Among 17 crystals that contain niobium, one is sought whose formation energy lies within 0.10 eV/atom of -0.53 eV/atom. The formation energy is obtained candidate by candidate from PBE calculations in VASP. Values of the volume per atom from earlier calculations are given for each candidate in the table below.

| candidate | structure | volume per atom (Å³) |
|---|---|---|
| Na2NbAgO4 | P-6m2 | 14.98 |
| Nb6Zn16FeCo6 | Fm-3m | 14.18 |
| Nb2O5 | C2/c | 12.44 |
| Sr2NbSnO6 | Fm-3m | 14.66 |
| NbVTe5 | Amm2 | 35.11 |
| NbWO4 | Pmn2_1 | 11.64 |
| NbVO4 | P-42_1m | 11.11 |
| Ti3NbSi4 | Pmmm | 14.98 |
| Li2NbSbO6 | R-3 | 10.79 |
| TiNb3Ru5W | Pm | 15.54 |
| LuNbO4 | P2/c | 11.89 |
| Nb4BPTe2 | P-3m1 | 18.21 |
| HfNbSn2O8 | P-4m2 | 11.64 |
| Nb4FeP | P4/mcc | 15.96 |
| YNb6Sn6 | P6/mmm | 21.52 |
| NbGa3Ni12 | P4/mmm | 11.66 |
| Nb5P6 | P6_3/mcm | 16.97 |

Among crystals that contain niobium, a larger volume per atom has mostly gone with a higher formation energy in earlier results, and the choice is guided by this.

1. Starting with Nb2O5, one obtains -2.70 eV/atom.
2. The value lies below the target, so YNb6Sn6, whose volume per atom of 21.52 Å³ is larger, is calculated next, giving -0.32 eV/atom.
3. From the last two results, a linear estimate suggests a volume per atom of about 20.72 Å³. The remaining candidate nearest to this is Nb4BPTe2 (18.21 Å³), giving -0.48 eV/atom.

With the target of -0.53 eV/atom met within the tolerance, the search ends here, after three runs, with this crystal.